The biaxial strain in the (10-10) plane at which the minimum direct gap of Mg5ZnO6 (P31m) reaches 2.914 eV, within 0.009 eV, was determined from PBEsol calculations performed with SIESTA. The crystal structures had been relaxed beforehand with r2SCAN. The search is limited to the values 0, +1, +2 and +3 %, at which calculations can be performed.

The search was started at 0 %, where 2.943 eV was found.

The first run sat at the edge of the available settings and exceeded the target. The search therefore moved inward to +2 %, where the result was 2.872 eV.

From a straight line through the two most recent points, the target is expected at about +0.8 %. The run at +1 %, the nearest available setting, yielded 2.920 eV.

Agreement within the tolerance was thereby reached after three runs, and the search was ended.